### Biaxial strain in the (001) plane as a route to a target mean nearest-neighbour distance in ZrTiO4 (Pmma)

To find the biaxial strain in the (001) plane that brings the mean nearest-neighbour distance of ZrTiO4 (Pmma) to 1.976 Å within 0.003 Å, runs with r2SCAN in the unnamed plane-wave code are made at several settings. Runs could be performed at -4.5, -3, -1.5 and 0 % and at no other settings.

A first calculation at 0 % gives 1.984 Å.

The value so far was too high. Since stretching a crystal usually moves its atoms apart, the next run moved to −1.5 %, which gave 1.982 Å.

Although the last step moved in the right direction, it fell short, and a run further on at −4.5 % gives 1.950 Å.

With the target bracketed by the runs at −4.5 % and −1.5 %, the next choice is −3 %. It gives 1.967 Å.

Although the results for −3 % and −1.5 % enclose the target of 1.976 Å, neither lies within the tolerance, and no setting between them is available. The nearer one, −1.5 %, gives 1.982 Å. Interpolating linearly suggests a setting of about −2.1 %.

The runs described above are collected in the table below, in the order in which they were carried out.

```
strain (%)  mean nearest-neighbour distance (Å)
0                                         1.984
−1.5                                      1.982
−4.5                                      1.950
−3                                        1.967
```